Our task is to find, among 12 crystals of space group R32, a crystal whose volume per atom is 9.43 Å³, within 0.90 Å³. Each candidate is calculated in turn with PBE, using VASP 6.6.1.

Each candidate's mean atomic mass is already available. The table below collects these values.

\begin{tabular}{lr}
\hline
candidate & mean atomic mass (u) \\
\hline
Ti5Si & 45 \\
ZrNbTe3 & 113 \\
Bi4Te & 193 \\
LuSi2Ge3 & 75 \\
ScInS3 & 51 \\
B3C2 & 11 \\
Al2O3 & 20 \\
SnF5 & 36 \\
Ga3Bi2N3 & 84 \\
SiC5 & 15 \\
SnTe5 & 126 \\
Mg5Te & 42 \\
\hline
\end{tabular}

Among crystals of space group R32, a higher mean atomic mass has mostly gone together with a larger volume per atom in earlier results, and this guides our choice. We begin with Ti5Si, for which the calculation gives 16.32 Å³. The value lies above the target. Moving to a lower mean atomic mass, we calculate B3C2, whose mean atomic mass is 11 u, and get 6.23 Å³. Joining the last two results by a straight line, we expect the target at a mean atomic mass near 22 u. The closest remaining candidate is Al2O3 (20 u), which gives 9.17 Å³. The search is finished, since this crystal comes close enough to 9.43 Å³. It took three runs.